The task is to find, among 11 crystals of space group F-43m that contain iodine, one with a density of 6.28 g/cm³, within 0.10 g/cm³. Candidates are calculated one by one with PBE in VASP.

Each candidate's mean atomic mass is already available. The table shows it:

```
candidate  mean atomic mass (u)
Ta4TeI                    163.0
KPrI4                     114.6
NdPbI4                    143.2
Si4PI                      45.0
KI2                        97.6
Na4BI                      38.3
Tl2I5                     149.0
Na4IN                      38.8
TmI4                      135.3
BaHgI4                    140.9
CsI4                      128.1
```

For crystals of space group F-43m that contain iodine, mean atomic mass and density mostly rise together in earlier results. A higher mean atomic mass thus points to a higher density. This rule is limited to crystals of space group F-43m that contain iodine.

The search begins with Ta4TeI. The result is 12.56 g/cm³. Too high. Next comes Si4PI, whose mean atomic mass is lower at 45.0 u. Its result is 4.08 g/cm³. Too low. Next comes KI2, whose mean atomic mass is higher at 97.6 u. Its result is 3.09 g/cm³. With KI2, the value went the wrong way. The mean atomic mass alone does not decide the outcome. We go on. Since the result is too low, the next choice is NdPbI4, with a higher mean atomic mass of 143.2 u. The calculation gives 6.30 g/cm³. This crystal meets the target. No further candidates are needed.